What biaxial strain in the (001) plane gives ReMo3Se3S5 (Pm) a volume per atom of 17.6 Å³, within 0.1 Å³? PBE+D3(BJ) calculations in GPAW 26.7.0 provide the answer. Calculations are available only at -1.5, -0.75, 0, +0.75 and +1.5 %.

A first run at 0 % yields 17.9 Å³.

So far the result is too high, and stretching a crystal usually gives it more volume. The search therefore continues with -0.75 %, giving 17.6 Å³.

This is within the tolerance, so the search ends after two runs.